Al2SbAs (R3m): reaching a target bulk modulus by varying the share of Sb replaced by P

Search for Al2SbAs (R3m): at what share of Sb replaced by P is the bulk modulus equal to 79.2 GPa, within 1.0 GPa? Each run is a MACE-MPA-0+D3(BJ) calculation in MACE 0.3.16. Runs are available only at 0, 33.3, 66.7 and 100 %.

The search starts at 100 %. The result is 96.1 GPa. Since the first value was too high and came from an end setting, the search can only move one way. It moves to 33.3 %, which gives 79.5 GPa. This meets the target of 79.2 GPa. No further runs.